We sought, among 14 crystals that contain mercury, a crystal with a mean nearest-neighbour distance of 2.502 Å, within 0.030 Å. The mean nearest-neighbour distance was calculated for one candidate at a time with r2SCAN in VASP 6.6.1.

For all candidates, the mean atomic mass is available beforehand, as listed below.

```
candidate    structure  mean atomic mass (u)
Hg5TeSe3S         Imm2                139.95
Cd2Hg2Te3Se        R3m                135.97
In2HgS4            I-4                 79.78
HgCdSe2            R3m                117.74
CdHgAs2P2         C222                 87.47
ZnCd2HgTe4        P3m1                125.15
Cd3Hg3Te5S        Pmmm                134.09
KHgCO3F          P-6m2                 45.53
Hg2PCl            P3m1                116.90
Eu2InHg        Heusler                154.83
NaHg              R-3m                111.79
HgPbTeSe          P3m1                153.59
Zn2CdHg3Se6       P3m1                109.90
Hg4Te3Se         P-43m                158.02
```

For crystals that contain mercury, earlier calculations indicate that the mean nearest-neighbour distance is mostly larger where the mean atomic mass is higher. This relation informed the order in which candidates were examined. Starting with Eu2InHg, the calculated mean nearest-neighbour distance is 3.376 Å. Since the result is too high, a candidate with a lower mean atomic mass was selected, namely In2HgS4 (79.78 u), which gives 2.493 Å. The search thus ends with this crystal, whose value agrees with the target of 2.502 Å within the tolerance.